Calculations with MEAM, performed with LAMMPS, are used to establish at which biaxial strain in the (0001) plane the volume per atom of AlN (wurtzite) comes to 10.35 Å³ within 0.01 Å³. The settings open to calculation are restricted to -2.4, -1.6, -0.8 and 0 %.

The starting point is 0 %, for which 10.44 Å³ is found. The value obtained so far is too high. Since stretching a crystal usually gives it more volume, the next run is made at -0.8 %, which gives 10.35 Å³. This value lies within the tolerance of the target, so the search is concluded after two runs.